The aim was a volume per atom of 15.392 Å³ for PtSi (Pnma), with a tolerance of 0.020 Å³, reached by varying the biaxial strain in the (001) plane. All runs were done in SevenNet 0.13.0 at the SevenNet-l3i5 level. Runs were available for -3.6, -2.4, -1.2 and 0 %, and only for these.

A first run was made at -3.6 %. It gave 15.023 Å³.

The result up to this point was too low, and stretching a crystal usually gives it more volume. The search accordingly moved to -1.2 %, where the value was 15.265 Å³.

A straight line through the last two runs reached the target at about +0.1 %. The nearest available setting was 0 %, which gave 15.389 Å³.

The result lay within the tolerance of the target, so no further runs were made.